We require a crystal, from 12 crystals that contain carbon, whose Young's modulus is 428 GPa (tolerance 10 GPa). Each candidate is calculated in turn with UPET at the PET-OMat-S level.

Values of formation energy from earlier calculations are available for all candidates and are given here.

```
candidate   structure  formation energy (eV/atom)
Hf3Al2W3C4      P-3m1                      -0.458
Ta8Si7C         Fm-3m                      -0.083
Ta3NbSi4C8      I-4m2                       0.167
TaNb3C4          C2/m                      -0.555
Ta4Nb3C7          R3m                      -0.592
ZnCd2C3N6        C2/m                      -0.024
Si7Ge4C3          R3m                       0.316
Zr2Hf2CN3       P-6m2                      -1.223
TaNb2C3          C2/c                      -0.564
Lu2FeCoC2        Pmmm                      -0.353
Ta2CrC3         P-3m1                      -0.350
ZnGeB2C        Pmn2_1                       0.431
```

Earlier results for crystals that contain carbon show that those with a higher formation energy mostly have a lower Young's modulus. This guides the choice of candidates. We began with ZnGeB2C, which gives 133 GPa. This is below the target, so a crystal with a lower formation energy was chosen next: TaNb2C3, whose formation energy is -0.564 eV/atom. It gives 414 GPa. From the last two results, a linear estimate puts the target at a formation energy of roughly -0.614 eV/atom. Among those left, Ta4Nb3C7 is nearest with -0.592 eV/atom. It yielded 430 GPa. This crystal meets the requirement, and no further candidates need checking.